The target is a minimum direct gap of 2.810 eV, within 0.100 eV, among 9 crystals that contain silicon. Each candidate is calculated separately with LDA in GPAW 26.7.0 with local orbitals. The crystal structures come from an earlier relaxation with r2SCAN.

Known values of mean atomic mass for the candidates:

```
candidate,structure,mean atomic mass (u)
ScNbSi2O8,I-4m2,27
Si7Ge,P3m1,34
Si4GeSn,P3m1,51
Si7Sn,P-4m2,39
MgBeSi2As4,I-4,49
Mg2SiGeO6,Cc,25
WSi2GeO8,P3m1,37
Si5Ge7,Pm,54
HfSi2GeO8,P3m1,36
```

Among crystals that contain silicon, a higher mean atomic mass mostly goes with lower values of minimum direct gap, according to earlier results. The search uses this. Calculated first, Si7Ge gives 0.834 eV. That is too low, so a crystal with a lower mean atomic mass comes next: Mg2SiGeO6, with 25 u. It gives 3.463 eV. Through the last two results, a straight line meets the target near a mean atomic mass of 27 u. ScNbSi2O8, with 27 u, is closest of those left and gives 2.862 eV. That meets the target of 2.810 eV, and the search stops after three runs.